A formation energy of -1.061 eV/atom, within 0.100 eV/atom, is the target for a search among 11 crystals that contain barium. The calculations use PBE in GPAW, one candidate after another.

Earlier calculations give the volume per atom of each candidate:

| candidate | structure | volume per atom (Å³) |
|---|---|---|
| BaSrZrSnO6 | I-4 | 14.36 |
| BaZn2Ga2 | P4/nmm | 22.69 |
| BaSrHfNbO6 | F-43m | 14.15 |
| BaSi2 | I4_1/amd | 25.93 |
| BaPd2As2 | I4/mmm | 21.88 |
| Ba2ZnOsO6 | Fm-3m | 13.64 |
| Ba2MnSnO6 | P-3m1 | 15.80 |
| BaZrAl2O6 | P4/mmm | 10.81 |
| BaSrTi2O6 | R3m | 12.90 |
| Ba2TaPO6 | P4/mmm | 14.03 |
| BaSrZr2O6 | Imm2 | 14.61 |

Earlier results for crystals that contain barium show that those with a larger volume per atom mostly have a higher formation energy. This guides the choice among the candidates. The search starts with BaSi2, which gives -0.331 eV/atom. To lower the result, a crystal with a smaller volume per atom is taken: BaPd2As2 (21.88 Å³). Its result is -0.741 eV/atom. The value is too high. With a smaller volume per atom of 15.80 Å³, Ba2MnSnO6 is next and gives -2.111 eV/atom. The search ends without a match. From the results so far and the rule that guided the search, the wanted crystal should have a volume per atom between 15.80 Å³ and 21.88 Å³, yet no untried candidate falls in that range. The closest result was -0.741 eV/atom, for BaPd2As2.